**The biaxial strain in the (001) plane at which Al2GaN3 (Immm) reaches the band gap I was after**

For Al2GaN3 (Immm), I searched for the biaxial strain in the (001) plane that sets its band gap to 2.23 eV, within 0.02 eV, using PBE+D3(BJ) in GPAW. I used crystal structures that had already been relaxed with PBE. I could only run the calculations at -2, -1, 0, +1 and +2 %, so the answer has to come from those settings.

The first calculation, at 0 %, comes out at 2.52 eV.

Too high, but a single run does not show which way the value moves. A second run at +2 % gives 2.23 eV. With 2.23 eV at +2 %, I have reached 2.23 eV within the tolerance, after two runs.